The target is a transverse speed of sound of 2.20 km/s for Sc3Zr3FeTe2 (Amm2), within 0.02 km/s, and the setting to find is the share of Zr replaced by Hf. The runs used MACE-MPA-0 in MACE 0.3.16. Settings other than 0, 33.3, 66.7 and 100 % cannot be run.

Run one, at 100 %: 2.08 km/s. With the first run at the limit of the range giving a value that was too low, every remaining setting lies on one side of it. Next in line was 33.3 %, which gave 2.32 km/s. A linear estimate through the last two runs gives about 67 %. 66.7 % is the nearest setting there, with 2.21 km/s. This meets the target of 2.20 km/s within the tolerance, and the search stops after three runs.

Below is each run mentioned so far, in the sequence in which it was carried out.

```
share replaced (%)  transverse speed of sound (km/s)
100                                             2.08
33.3                                            2.32
66.7                                            2.21
```